We calculate the lattice parameter c of Nb2C (CdI2 type) with PET-OMAD-S in UPET at several values of the pressure until it equals 4.902 Å within 0.005 Å. Only the settings 0, 3, 6 and 12 GPa are available for runs.

The run at 0 GPa comes out at 4.951 Å. Value too high. Since pressure usually shortens the lattice parameters, next: 6 GPa, giving 4.902 Å. This matches 4.902 Å within the tolerance. The search ends after two runs.